Identifying one of the crystals of space group P4/mmm with a specified Debye temperature

This entry records a search among 11 crystals of space group P4/mmm for one with a Debye temperature of 303.3 K, to within 10.0 K. Candidates are calculated one after another using PET-OMat-S in UPET. Earlier calculations provide the volume per atom for every candidate, as given in the following table.

| candidate | volume per atom (Å³) |
|---|---|
| NaLaPI | 30.441 |
| SrRuNO2 | 12.426 |
| TiGaRu2 | 14.178 |
| Al3RhIr2 | 13.627 |
| Sr2CaAsBr3 | 33.980 |
| Ti2CrAl12Mo | 15.255 |
| AgMo3 | 16.467 |
| La2AlGaO6 | 11.538 |
| TiAlAg2 | 16.940 |
| HfAl | 18.796 |
| Cs2CdPbBr6 | 39.261 |

For crystals of space group P4/mmm, previous results indicate that the Debye temperature is mostly lower when the volume per atom is larger. This is used to order the candidates.

First, TiGaRu2 was calculated, giving 424.4 K.

The result exceeds the target. The next candidate is therefore HfAl, whose volume per atom is larger at 18.796 Å³. Its result was 300.1 K.

This identifies the crystal in question, and no further candidates were examined.